For Al2InAs3 (P3m1), which biaxial strain in the (0001) plane gives a mean nearest-neighbour distance of 2.4925 Å within 0.0009 Å? Calculations with MACE-MPA-0 in MACE 0.3.16 decide. Only the settings -3, -2, -1 and 0 % are available for calculation.

At 0 %, the first run gives 2.4983 Å. It is known that stretching a crystal usually moves its atoms apart. With the value too high, the search moves to −1 %, which gives 2.4929 Å. That meets the target of 2.4925 Å within the tolerance, so no further run is needed.